The aim is to find the pressure that gives CaS (rock salt) a lattice thermal conductivity at 300 K of 27 W/(m K), to within 1 W/(m K). We run calculations with PET-OMAD-S in UPET to find it. The runs are limited to 0, 1, 2 and 3 GPa.

We begin with a run at 0 GPa. It gives 24 W/(m K). The search started at one end of the range, and the result was too low. That leaves only the settings on one side. I chose 2 GPa for the next run. The result was 30 W/(m K). Fitting a straight line to the last two runs, we expect the target at about 1.0 GPa. We run at 1 GPa, as close as we can get. The result is 27 W/(m K). This result is within the tolerance. The search took three runs in total.